Using VASP 6.6.1 with G0W0@PBE, runs at several values of the strain along [001] under uniaxial stress are made until the band gap of ZrO2 (P4_2/nmc) is within 0.020 eV of 5.673 eV. The structures used here come from an earlier relaxation with PBEsol. Runs are available only at the following settings: -3, -1.5, 0, +1.5 and +3 %.

The first run, at 0 %, gives 5.540 eV. Too low so far. To find out which way to move, a second run is done at -1.5 %, with a result of 5.362 eV. A linear estimate based on the last two runs suggests +1.1 %. Since +1.5 % is the nearest setting available, that is where the next run goes. It gives 5.624 eV. The last step went the right way but not far enough, so the next run goes further, to +3 %. It gives 5.676 eV. The result lies within the tolerance, and the search is finished.

The table below lists all of these runs in the order in which they were made.

| strain (%) | band gap (eV) |
|---|---|
| 0 | 5.540 |
| -1.5 | 5.362 |
| 1.5 | 5.624 |
| 3 | 5.676 |